Finding a crystal with a chosen formation energy among crystals that contain arsenic

This section searches 9 crystals that contain arsenic for a formation energy of -0.330 eV/atom within 0.030 eV/atom. Each candidate is calculated in turn with PBE in VASP 6.6.1. For all candidates, the mean atomic mass is known in advance, as the following table shows.

\begin{tabular}{lr}
\hline
candidate & mean atomic mass (u) \\
\hline
Ga8As3P5 (Pm) & 59 \\
WAs2 (C2/m) & 111 \\
GaFeAs2O6 (R3m) & 37 \\
Ga8As7P (Pm) & 70 \\
AlGa5Sb3As3 (P3m1) & 80 \\
AlGa2BAs4 (Pm) & 60 \\
Ca4Ni5As5 (Cmcm) & 59 \\
HoFe4As12 (Im-3) & 76 \\
Ta2Nb4AsP5 (Cm) & 80 \\
\hline
\end{tabular}

The choice follows a trend from earlier results for crystals that contain arsenic: where the mean atomic mass is higher, the formation energy is mostly higher as well. We begin with GaFeAs2O6, which gives -1.292 eV/atom. The result is too low. A higher mean atomic mass points to AlGa5Sb3As3, with 80 u, and the calculation gives -0.225 eV/atom. Drawing a straight line through the two latest results, we expect the target at a mean atomic mass of about 76 u. We take HoFe4As12, at 76 u the closest left, and obtain -0.350 eV/atom. With this value within the tolerance, the search has found its crystal after three runs.